Among 14 crystals that contain oxygen, we look for one with a minimum direct gap of 0.893 eV, within 0.200 eV, calculating each candidate separately with PBEsol+D3(BJ) in Quantum ESPRESSO 7.5. Earlier calculations give the mean nearest-neighbour distance for every candidate, as shown in the table.

| candidate | mean nearest-neighbour distance (Å) |
|---|---|
| Cd4SiGeO8 (P3m1) | 1.8706 |
| Na3ClO (Pm-3m) | 2.3879 |
| BPO4 (I-4) | 1.4771 |
| SiO2 (P6_222) | 1.6133 |
| SrGeO3 (cubic perovskite) | 2.0472 |
| LaAlO3 (R-3c) | 2.0061 |
| SrO (rock salt) | 2.5382 |
| SiO2 (rutile) | 1.7618 |
| Al4CN2O (I-42m) | 1.8986 |
| SiO2 (Ama2) | 1.6193 |
| InCuO2 (R-3m) | 1.9013 |
| Mg4SiGeO8 (P3m1) | 1.7996 |
| K3ClO (Pm-3m) | 2.7113 |
| N2O (Pnma) | 1.1532 |

Earlier results for crystals that contain oxygen show that those with a larger mean nearest-neighbour distance mostly have a smaller minimum direct gap. This guides the choice of candidates. The search begins with SiO2 (P6_222). Its minimum direct gap is 5.773 eV. Too high. A larger mean nearest-neighbour distance should help, so SrO (2.5382 Å) comes next and yields 3.232 eV. Since the value is too high, we turn to K3ClO, with a larger mean nearest-neighbour distance of 2.7113 Å. The result is 1.065 eV. The result is close enough to 0.893 eV, so this crystal is the one the search was looking for.